We search 8 crystals that contain carbon for one with a bulk modulus of 88.5 GPa, within 7.0 GPa, computing candidates one by one with MACE-MPA-0 in MACE.

The table below lists the formation energy for each candidate, as known from earlier calculations.

| candidate | formation energy (eV/atom) |
|---|---|
| Zr2CN (P4/mmm) | -1.375 |
| Rb4CoAuC4 (P-3m1) | 0.107 |
| Ta8B3C (P422) | -0.417 |
| NbGaC2 (R3m) | 0.369 |
| Ge2SnC (R3m) | 0.435 |
| NbSnC2 (P-4m2) | 0.475 |
| Hf3VCN3 (I4mm) | -1.446 |
| Ti4In2CN (P-3m1) | -0.908 |

Earlier results for crystals that contain carbon show that those with a higher formation energy mostly have a lower bulk modulus. This guides the choice of candidates.

A first run on Ti4In2CN yields 143.9 GPa. Too high. Moving to a higher formation energy, we try Ta8B3C (-0.417 eV/atom) and get 262.5 GPa. With Ta8B3C, the value moved away from the target despite the rule of thumb. Since formation energy does not settle it alone, the search continues. With the result too high, we turn to NbSnC2, which has a higher formation energy (0.475 eV/atom). Result: 88.4 GPa. Here the search ends, since this is the crystal that was looked for.